The question addressed here is at which pressure the band gap of Si2GeSnO8 (Immm) reaches 4.437 eV, within 0.030 eV. It is answered by mBJ calculations in VASP. All values refer to crystal structures that had been relaxed with PBEsol in an earlier step. Calculations can be carried out only at 0, 3, 6, 9 and 12 GPa.

The initial run is made at 0 GPa and yields 4.159 eV.

The search began at an extreme of the available settings. The value obtained there was too low, which leaves only settings on one side. Of these, 3 GPa is taken next and gives 4.310 eV.

The straight line through the two most recent results meets the target at roughly 5.5 GPa. At 6 GPa, the nearest setting that can be used, the calculation gives 4.455 eV.

The target, 4.437 eV, is thus reached within the tolerance after three runs.